At which biaxial strain in its plane does the mean nearest-neighbour distance of WTe2 (single layer) reach 2.728 Å, within 0.001 Å? This is answered with PBEsol calculations in VASP 6.6.1. The available settings are limited to -1, 0, +1 and +2 %.

Starting at 0 %, the calculation gives 2.733 Å.
The value is too high. Since stretching a crystal usually moves its atoms apart, the next setting is -1 %, which gives 2.728 Å.
The target was 2.728 Å. This result is within tolerance, and the search stops here.